Using VASP 6.6.1 with PBE, volume per atom is calculated candidate by candidate to find which of 14 crystals of space group P4/mmm that contain molybdenum reaches 31.15 Å³ within 0.60 Å³. Known values of mean atomic mass for all candidates are given in the following table.

```
candidate  mean atomic mass (u)
SrMo2Ge2                  84.96
TaMo4                    112.95
TiMoSi6                   39.04
Li2Mo3Sb                  70.58
Mo5Si2                    76.56
CuMo                      79.75
Pr3Mo                    129.67
Ta4Mo                    163.95
CrMoGe4                   73.08
In3Mo3Te                 108.56
NdMo                     120.09
Ti5MoSi                   51.91
MoSi7                     36.57
TiMoGe4                   72.39
```

Among crystals of space group P4/mmm that contain molybdenum, a higher mean atomic mass has mostly gone with a larger volume per atom in earlier results. The choice of candidates follows this trend. We begin with TiMoSi6, obtaining 14.15 Å³. Next is Pr3Mo, whose mean atomic mass of 129.67 u is higher. Its result is 28.84 Å³. Since the value is too low, Ta4Mo is tried next, having a higher mean atomic mass of 163.95 u. It yields 31.11 Å³. This crystal is the one sought, and the search ends after three runs.